This section describes how I searched for the biaxial strain in the (001) plane at which the mean nearest-neighbour distance of Al2GaIn5N8 (Cm) equals 1.977 Å within 0.001 Å, with calculations at the r2SCAN level in VASP 6.6.1. Only -3.6, -2.4, -1.2 and 0 % can be used as settings.

The first run, at -2.4 %, gives 1.984 Å. The value so far is too high. Since stretching a crystal usually moves its atoms apart, I moved to -3.6 %, which gave 1.977 Å. The value is within the tolerance, so the search was complete after two runs.